### The density of Rb2Se (antifluorite) as a function of biaxial strain in the (001) plane

For Rb2Se (antifluorite) I wanted the biaxial strain in the (001) plane at which the density reaches 3.295 g/cm³, within 0.006 g/cm³. I searched for it with PBEsol calculations in Quantum ESPRESSO. Runs can be done at -0.75, 0, +0.75 and +1.5 % and at no other setting.

My first run was at 0 %. It gave 3.315 g/cm³.

At this point the result was too high. It is known that stretching a crystal usually lowers its density, and that told me which side to search on. The next setting was +0.75 %, with a result of 3.283 g/cm³.

No setting met the tolerance. The target of 3.295 g/cm³ lies between the results for 0 % and +0.75 %, which are neighbouring settings, but neither result is close enough. The closer of the two is +0.75 %, at 3.283 g/cm³. A straight line between the two results reaches the target at about +0.47 %.